Screening crystals that contain strontium for a given volume per atom

To find a volume per atom of 12.955 Å³, within 0.500 Å³, among 12 crystals that contain strontium, I ran PBEsol calculations in GPAW 26.7.0 for one candidate after another.

For guidance, the table gives the known mean atomic mass of every candidate.

| candidate | mean atomic mass (u) |
|---|---|
| SrMgCuP2 (P3m1) | 47 |
| SrBi2O6 (P-31m) | 67 |
| SrIrPb2O6 (Fm-3m) | 79 |
| Sr2MnSnO6 (I4/m) | 44 |
| Sr2CdHg4Sn (R-3m) | 151 |
| SrHf2PbO6 (Fm-3m) | 75 |
| Sr2ScTaO6 (P4/mmm) | 50 |
| Sr2AsH (P4/mmm) | 63 |
| Sr3Zr3Co2Ni2 (Cm) | 77 |
| Sr2Al3Ge3PbH3 (R3) | 57 |
| SrTi2PbO6 (P4mm) | 49 |
| SrAl2PbO6 (I-42m) | 44 |

The choice of the next candidate is guided by earlier results for crystals that contain strontium, in which a higher mean atomic mass mostly coincided with a larger volume per atom. The first candidate is SrBi2O6, with a calculated volume per atom of 15.947 Å³. The value is too high. Moving to a lower mean atomic mass, the next candidate was Sr2ScTaO6, with 50 u, and it gave 13.195 Å³. This is the crystal in question, and the search ends after two runs.